I wanted to know at which share of In replaced by Mn the lattice parameter a of InAs (zinc blende) reaches 6.13 Å, within 0.01 Å. I answered this with calculations using SevenNet-l3i5 in SevenNet 0.13.0. Calculations are possible at 0, 6.25, 12.5 and 25 % only, and at no other setting.

My first run was at 25 %, and the result is 6.04 Å. At the extreme setting used first, the result was too low. I therefore turned to the remaining side and ran 12.5 %, which gives 6.11 Å.

Taking the last two runs and joining them by a straight line gives about 8.9 % for the target. Running 6.25 %, the closest available, gives 6.16 Å. I stopped without a setting that matches. The target, 6.13 Å, falls between the results at 6.25 % and 12.5 %, which are adjacent, and neither is close enough. The nearest result belongs to 12.5 % and is 6.11 Å. Joining the two results by a straight line, I estimate that 6.13 Å would be reached at about 10.0 %.